Finding a crystal with a chosen band gap among crystals that contain aluminium

The task is to find, among 10 crystals that contain aluminium, a crystal with a band gap of 1.9 eV to within 0.1 eV. Each candidate is calculated in turn with WC in Elk. The calculations start from structures that had already been relaxed with PBE. For each candidate, the mean atomic mass is already available, as shown in the following table.

```
candidate    structure  mean atomic mass (u)
AlGaInAs3         P3m1                 72.72
TaAl            P4/mmm                103.97
ScAlN2            P3m1                 24.99
ZnAl              R-3m                 46.18
AlCu3            Fm-3m                 54.41
AlP        zinc blende                 28.98
Ga3AlN4          P-43m                 36.52
Sc3AlN4           Cmmm                 27.23
LaAl2BiO6        I-42m                 49.78
AlAs          wurtzite                 50.95
```

Among crystals that contain aluminium, a higher mean atomic mass has mostly gone with a smaller band gap in earlier results, which helped direct the search. The first calculation, for ScAlN2, yields 3.1 eV. With the result too high, the search moves to LaAl2BiO6, whose mean atomic mass of 49.78 u is higher, and obtains 2.5 eV. A straight line through the last two results puts the target at a mean atomic mass of about 74.57 u. Of the remaining candidates, AlGaInAs3 comes closest (72.72 u), and it gives 0.0 eV. From the last two results, a linear estimate suggests a mean atomic mass of about 55.29 u. Among the remaining crystals, AlCu3 (54.41 u) lies nearest and gives 0.0 eV. The value falls short of the target, so the next candidate has a lower mean atomic mass. This is AlAs, with 50.95 u, and it gives 1.6 eV. After five runs, no untried candidate remains with a mean atomic mass between 49.78 u and 50.95 u, which is the interval where the results and the guiding rule place the wanted crystal. Of the crystals computed, AlAs came closest, with 1.6 eV.